A band gap of 1.61 eV, within 0.06 eV, is looked for among 10 crystals that contain lead. Candidates are calculated singly with HSEsol in VASP. All structures had been relaxed beforehand, with r2SCAN+rVV10.

The table below gives the known mean atomic mass of every candidate.

```
candidate  structure  mean atomic mass (u)
PbIF          P4/nmm                 117.7
PbBi2Te4        R-3m                 162.2
PbS        rock salt                 119.6
Pb2TeSe       Pmn2_1                 155.2
ScPbPI2        P-6m2                 107.4
ScPbPBr2       P-6m2                  88.6
CdPbO2        P4/nmm                  87.9
PbSe            Cmcm                 143.1
ScPbPCl2       P-6m2                  70.8
PbSe       rock salt                 143.1
```

For crystals that contain lead, earlier results indicate that the band gap is mostly smaller when the mean atomic mass is higher. This trend was applied when selecting candidates.

The first candidate is PbS, for which 0.70 eV is obtained. Since the value is too low, a lower mean atomic mass is looked for. ScPbPCl2 (70.8 u) is chosen and gives 1.62 eV. This crystal matches the target of 1.61 eV within the tolerance and is taken as the result of the search.